**Searching crystals that contain sodium for a target maximum zone-centre phonon frequency without LO shift**

The search is among 12 crystals that contain sodium. The target is a maximum zone-centre phonon frequency without LO shift of 344.9 cm⁻¹, within 30.0 cm⁻¹. Calculations are made singly, with PBE in GPAW.

The mean atomic mass of each candidate is available beforehand. It is shown here.

```
candidate  structure  mean atomic mass (u)
Na3Li3As2       P3m1                  30.0
NaInS         P4/mmm                  56.6
NaMo3S3       P6_3/m                  58.1
CsNaMnH6       F-43m                  24.1
NaRuO2          R-3m                  39.0
NaBiSe2       P4/mmm                  97.5
RbNaAu2      Heusler                 125.6
NaPb          P4/mmm                 115.1
Na2InTl        F-43m                  91.3
K3NaCr2O8      P-3m1                  26.6
NaLiHg         P-6m2                  76.8
NaCuSe        P4/nmm                  55.2
```

Earlier results for crystals that contain sodium show that those with a higher mean atomic mass mostly have a lower maximum zone-centre phonon frequency without LO shift. This is used to guide the choice.

The first candidate is CsNaMnH6. Its maximum zone-centre phonon frequency without LO shift comes out as 1676.0 cm⁻¹. Too high a value is found. Next comes RbNaAu2, whose mean atomic mass is higher, at 125.6 u. The result is 102.1 cm⁻¹. From a straight line through the last two results, about 109.9 u is expected for the mean atomic mass. NaPb is nearest among those left, with 115.1 u. It gives 154.0 cm⁻¹. A straight line through the last two results puts the target at a mean atomic mass of about 76.5 u. Of the crystals left, NaLiHg comes nearest, with 76.8 u. It gives 252.5 cm⁻¹. The target is placed at a mean atomic mass of about 40.9 u by a straight line. The nearest candidate left is NaRuO2, with 39.0 u. It gives 482.0 cm⁻¹. A linear estimate points to a mean atomic mass of about 61.6 u. Among the remaining crystals, NaMo3S3 is closest (58.1 u). For it, 351.7 cm⁻¹ is found. This crystal meets the requirement. The search is finished after six runs.